Which biaxial strain in the (111) plane gives LaAlO3 (cubic perovskite) a density of 6.29 g/cm³, within 0.02 g/cm³? This is determined with MACE-MPA-0 in MACE 0.3.16. No settings other than -2.4, -1.2, 0, +1.2 and +2.4 % are available for runs.

At +2.4 % the result is 6.18 g/cm³. The value so far is too low. Since stretching a crystal usually lowers its density, the next run uses +1.2 %, which gives 6.29 g/cm³. This meets the target within the tolerance. The search ends after two runs.